## Which strain along [0001] under uniaxial stress gives GaAlP2 (P3m1) the wanted effective hole mass

I want the strain along [0001] under uniaxial stress at which GaAlP2 (P3m1) has an effective hole mass of 0.340 mₑ, to within 0.008 mₑ. To find it, I run PBE calculations in Quantum ESPRESSO 7.5. The settings available to me are -1.6, -0.8, 0, +0.8 and +1.6 %, and nothing in between.

The first run, at -1.6 %, gives 0.460 mₑ. Starting from the extreme setting gave a value that is too high, so I move inward to -0.8 %. The result is 0.338 mₑ. With this I have met the target of 0.340 mₑ after two runs. For exactly 0.340 mₑ, interpolation between my runs gives about -0.813 %.